Calculations with PET-OMAD-S, carried out in UPET, are used to find the biaxial strain in the (0001) plane that brings the in-plane stress of SiC (wurtzite) to 11.6 GPa, within 1.0 GPa. Runs exist for -2, -1, +1 and +2 % only.

A first calculation at -1 % returns -6.1 GPa. So far the result is too low, and more stretching needs more tensile stress. The search therefore moves to +2 %, which gives 11.0 GPa. Here the result is close enough to 11.6 GPa to fall within the tolerance, which ends the search.